The task: find the biaxial strain in the (100) plane at which Al2Cu2TeS3 (C2) has a volume per atom of 20.73 Å³, within 0.02 Å³. We calculate with r2SCAN in the unnamed code. Runs are available at 0, +0.75, +1.5 and +2.25 % and at no other setting, so the answer must be one of these.

A first calculation at +0.75 % gives 20.49 Å³. So far the result is too low. We know that stretching a crystal usually gives it more volume. This points us to +1.5 %, and the run there gives 20.61 Å³. The last two runs, joined by a straight line, put the target at about +2.25 %. We take +2.25 % as the nearest setting and find 20.72 Å³. This is within the tolerance, so the search stops here.